**Finding the biaxial strain in the (100) plane that gives GeSnTe2 (P4/mmm) the wanted volume per atom**

For GeSnTe2 (P4/mmm), the volume per atom should come to 29.365 Å³, within 0.060 Å³, and the task is to find the biaxial strain in the (100) plane that does this. Calculations are made with PBEsol in VASP 6.6.1. Runs are possible only at the following settings: -1, 0, +1 and +2 %.

The first run, at -1 %, gives 28.209 Å³. So far the result is too low. It is known that stretching a crystal usually gives it more volume. That points to 0 % as the next setting, and it gives 28.539 Å³.

The straight line through the two latest points crosses the target at roughly +2.5 %. At +2 %, the nearest setting, the value is 29.348 Å³. With this result inside the tolerance, the search is complete after three runs.